For WMoTe4 (P-6m2), we want a density of 8.395 g/cm³ (within 0.040 g/cm³) and ask which biaxial strain in the (0001) plane gives it. Calculations with rev-vdW-DF2 in VASP were used to find out. Only the settings -3, -1.5, 0, +1.5 and +3 % were possible for the runs.

We started at 0 % and got 8.605 g/cm³. Our current value is too high. From physics we expect that stretching a crystal usually lowers its density. Following that, we chose +1.5 %, and it gave 8.419 g/cm³. This is close enough to 8.395 g/cm³, and we are done after two runs.